Matching a surface energy within films that contain selenium

The goal is to find, among 11 films that contain selenium, one with a surface energy of 0.191 J/m² ± 0.008 J/m². Each candidate is calculated with PBE in GPAW. The mean nearest-neighbour distance of each candidate is known from earlier calculations:

| candidate | crystal structure | film | mean nearest-neighbour distance (Å) |
|---|---|---|---|
| Ga2Se3(010) | Cc | 6.0 Å | 2.387 |
| BaAg2SnSe4(010) | I222 | 7.7 Å | 2.640 |
| InCuSe2(110) | I-42d | 6.2 Å | 2.440 |
| Cd2TeSe(11-20) | P3m1 | 11.3 Å | 2.687 |
| Pb3TeSeS(010) | Imm2 | 9.5 Å | 2.953 |
| TlSe(10-10) | P6_3/mmc | 9.0 Å | 2.937 |
| MgCu2SnSe4(100) | C2/m | 19.0 Å | 2.559 |
| BeCd2Se2S(010) | Imm2 | 6.1 Å | 2.363 |
| ZnCdTeSe(11-20) | R3m | 8.8 Å | 2.539 |
| MgZnSeS(11-20) | P3m1 | 4.1 Å | 2.334 |
| Na3AsSe4(100) | P-42_1c | 7.4 Å | 2.586 |

The choice of candidate follows a trend seen in earlier results for films that contain selenium: a larger mean nearest-neighbour distance mostly comes with a lower surface energy. For BeCd2Se2S(010), the first candidate, the calculated surface energy is 0.375 J/m². That is too high, so a crystal with a larger mean nearest-neighbour distance comes next: TlSe(10-10), with a mean nearest-neighbour distance of 2.937 Å. It gives 0.121 J/m². Below the target, so the search turns to a smaller mean nearest-neighbour distance. Cd2TeSe(11-20), at 2.687 Å, yields 0.174 J/m². A straight line through the two latest results suggests a mean nearest-neighbour distance of about 2.607 Å. The next run is for Na3AsSe4(100), at 2.586 Å, and gives 0.188 J/m². The search therefore ends here, with this crystal as the one sought.